To determine the biaxial strain in the (001) plane at which Mg3BN3 (P4/mmm) attains a band gap of 0.24 eV, within 0.02 eV, a series of PBEsol calculations was carried out in VASP 6.6.1. Only the settings -2, -1, 0 and +2 % can be examined, as the runs are restricted to these values.

A first run at -2 % produces 0.34 eV.

With the first run placed at one end of the range of settings and its result too high, the remaining candidates all lay on one side, and the following run, at -1 %, gave 0.25 eV.

That result falls within the tolerance, which brought the search to an end.